We sought which of 9 films with (100) faces has a work function of 4.797 eV, within 0.060 eV, calculating the work function one candidate at a time with WC in SIESTA. For each candidate, the table below gives the mean nearest-neighbour distance obtained in earlier calculations.

| candidate | crystal structure | film | mean nearest-neighbour distance (Å) |
|---|---|---|---|
| BaNa2Zn6Sn6(100) | – | 7 Å, Na at the surface | 2.853 |
| Rb2BaZn6Sn6(100) | – | 7 Å, Rb at the surface | 2.887 |
| NiPtSi2(100) | Pmn2_1 | 10.6 Å | 2.318 |
| Cs2BaZn6Sn6(100) | – | 7 Å, Cs at the surface | 2.885 |
| Ta2Nb5Mo3(100) | – | 8 Å, Ta at the surface | 2.695 |
| Zn3Hg3Br2F10(100) | – | 10 Å, Br at the surface | 2.117 |
| Nb5W2Mo3(100) | – | 8 Å, W at the surface | 2.669 |
| LiMgPb2(100) | – | 11 Å, Li at the surface | 3.094 |
| Co2SiGe(100) | P2_1 | 8.9 Å | 2.322 |

The choice among the candidates is guided by earlier results for films with (100) faces, in which a larger mean nearest-neighbour distance mostly came with a smaller work function. The first candidate is Cs2BaZn6Sn6(100), with a calculated work function of 3.429 eV. Since the result falls short of the target, we moved to a smaller mean nearest-neighbour distance and calculated NiPtSi2(100) (2.318 Å), obtaining 4.834 eV. This crystal is therefore the one that was looked for, and the search ends after two runs.